Which of 9 crystals that contain zinc has a formation energy of -0.364 eV/atom, within 0.040 eV/atom? To answer this, candidates are calculated one after another with LDA in Quantum ESPRESSO. Earlier calculations give the following values of mean nearest-neighbour distance for the candidates.

```
candidate   structure  mean nearest-neighbour distance (Å)
ZnSnTe2        I4/mcm                                 3.01
Zn3CdTe2S2       P3m1                                 2.43
ZnTe         wurtzite                                 2.60
ZnGeP2          I-42d                                 2.32
Zn2SeS           P3m1                                 2.32
MgZnO2            R3m                                 1.95
ZnS               R3m                                 2.29
ZnCd3O4         Pm-3m                                 2.28
ZnSiN2            R3m                                 1.76
```

Earlier results for crystals that contain zinc show that those with a larger mean nearest-neighbour distance mostly have a higher formation energy. This was used to guide the choice of the next candidate.

The first calculation, for ZnCd3O4, gives -1.248 eV/atom. Too low, so a crystal with a larger mean nearest-neighbour distance is tried: ZnTe, at 2.60 Å, which gives -0.374 eV/atom. This crystal is therefore the one the search was looking for.